## Finding the pressure that gives Ba2TiSnO6 (P4/mmm) a target density

At which pressure does the density of Ba2TiSnO6 (P4/mmm) reach 6.933 g/cm³, within 0.030 g/cm³? Calculations with PET-MAD-S 1.6 in UPET answer this. Each run must use one of the following settings: 0, 4, 8 and 16 GPa.

The first run, at 0 GPa, gives 6.632 g/cm³. The current value is too low. Since pressure raises the density, the next run uses 4 GPa, which gives 6.790 g/cm³.

From a straight line through the last two results, the target lies near 7.6 GPa. At 8 GPa, the closest available setting, the result is 6.935 g/cm³. This meets the target 6.933 g/cm³ within the tolerance. The search ends here, after three runs.